### Pressure at which BaMnAsP (I4/mmm) attains the wanted density

Sought is the pressure at which BaMnAsP (I4/mmm) has a density of 5.670 g/cm³, within 0.007 g/cm³. Calculations with MACE-MPA-0 in MACE are used. The settings available for runs are limited to 0, 0.5, 1 and 2 GPa.

Starting at 0.5 GPa, the result is 5.709 g/cm³. It is known that pressure raises the density. With the current value too high, 0 GPa was therefore chosen next, and 5.675 g/cm³ was obtained. This result lies within the tolerance of the target value, so no further runs were made.